Candidates: 12 crystals with the rock-salt structure. Target density: 11.5 g/cm³, within 0.4 g/cm³. Method: PBE in VASP 6.6.1, one candidate at a time. Below, each candidate appears with its known mean atomic mass.

<table>
<tr><th>candidate</th><th>mean atomic mass (u)</th></tr>
<tr><td>HfF</td><td>98.74</td></tr>
<tr><td>BSe</td><td>44.89</td></tr>
<tr><td>HgW</td><td>192.22</td></tr>
<tr><td>PdRh</td><td>104.66</td></tr>
<tr><td>AgI</td><td>117.39</td></tr>
<tr><td>BP</td><td>20.89</td></tr>
<tr><td>KLi</td><td>23.02</td></tr>
<tr><td>InP</td><td>72.90</td></tr>
<tr><td>MgGe</td><td>48.47</td></tr>
<tr><td>EuIr</td><td>172.09</td></tr>
<tr><td>MoGe</td><td>84.29</td></tr>
<tr><td>CaF</td><td>29.54</td></tr>
</table>

Among crystals with the rock-salt structure, a higher mean atomic mass mostly goes with a higher density. Earlier results show this. The choice of candidate follows it. The search starts with InP. The result is 5.7 g/cm³. That is too low. The next candidate has a higher mean atomic mass: EuIr, at 172.09 u. It gives 11.8 g/cm³. This is the crystal sought. The search ends.